# Searching crystals that contain cadmium for a target volume per atom

Among 16 crystals that contain cadmium, one with a volume per atom of 9.8 Å³ to within 0.8 Å³ is sought. Each candidate in turn is calculated with SevenNet-l3i5+D3(BJ) in SevenNet 0.13.0. Below, each candidate is listed with its mean atomic mass, which is already known.

```
candidate      structure  mean atomic mass (u)
ZnCdSeS              R3m                    72
Cd2Br3Cl            Fmm2                    83
InCdAgSe3             Cc                    95
GaInCdO4             R3m                    52
Mg2CdHg2S5         I-4m2                    72
Zn3CdHgS5            R3m                    67
CdCu2GeSe4         I-42m                    79
Zn3CdHg2Te6           Cm                   123
Mg3Zn2CdSe3S3       P31m                    54
Mg4ZnCdO6             Pm                    31
CdSnO2              Pmm2                    66
Mg3CdO4            P-43m                    31
MgZn2Cd3Te6         P3m1                   105
NaCdBO3             C2/c                    32
ZnCdTeSe             R3m                    96
In2Cd3SnO8            Cm                    58
```

For crystals that contain cadmium, previous results indicate that the volume per atom is mostly larger where the mean atomic mass is higher. The search uses this to select candidates.

The calculation for the first candidate, Zn3CdHgS5, yields 21.8 Å³. Since the value is too high, Mg4ZnCdO6 is chosen next for its lower mean atomic mass of 31 u. It yields 10.1 Å³. With 10.1 Å³, Mg4ZnCdO6 meets the target of 9.8 Å³. The search took two runs.